The aim is to find the biaxial strain in the (010) plane at which Mg2Zn3O5 (Imm2) has a mean nearest-neighbour distance of 1.963 Å, to within 0.002 Å. Calculations were carried out with r2SCAN in VASP 6.6.1. Results can be obtained at -3, -1.5, 0, +1.5 and +3 %, but not at intermediate or further settings.

A first calculation at 0 % gives a value of 1.968 Å.

So far the value is too high. It is known that stretching a crystal usually moves its atoms apart. The search therefore continues with -3 %, and the result is 1.947 Å.

The next setting, -1.5 %, lies between -3 % and 0 %, whose results straddle the target. It gives 1.957 Å.

The results for -1.5 % and 0 %, which are neighbours among the available settings, lie on opposite sides of 1.963 Å, and neither is within the tolerance. The closest result is that of 0 %, namely 1.968 Å. Drawing a straight line between the two results, the target is met at about -0.7 %.